Using PBE in CP2K 2026.2, we look for a crystal with a formation energy of -0.654 eV/atom, within 0.100 eV/atom, among 12 crystals of space group P-4m2. The candidates are calculated one by one.

The table below lists the volume per atom for each candidate, taken from earlier calculations.

| candidate | volume per atom (Å³) |
|---|---|
| W7Mo | 16.3 |
| NbSiC2 | 12.5 |
| ReW7 | 16.1 |
| Ga2SbP | 25.4 |
| Zr2TaNbO8 | 11.2 |
| HfSnO4 | 11.8 |
| LiTlSnP2 | 28.0 |
| ScNbO4 | 10.8 |
| TiSnO4 | 11.1 |
| ZrSnO4 | 12.0 |
| HfTiSe4 | 22.8 |
| Al2AsP | 22.2 |

To choose the next candidate, we use a trend seen in earlier results for crystals of space group P-4m2: those with a larger volume per atom mostly have a higher formation energy.

Starting with HfSnO4, we get a formation energy of -2.428 eV/atom.

We need a higher result, which points to a larger volume per atom. HfTiSe4, with 22.8 Å³, gives -0.904 eV/atom.

From a linear estimate based on the last two runs, the target should lie at a volume per atom near 24.6 Å³. The closest candidate left is Ga2SbP, with 25.4 Å³. Its result is -0.232 eV/atom.

This is where the search stops without a match. Going by the results so far and the rule we used to pick candidates, the crystal we want should have a volume per atom between 22.8 Å³ and 25.4 Å³. None of the untried candidates falls in that window. The closest we got was HfTiSe4, with -0.904 eV/atom.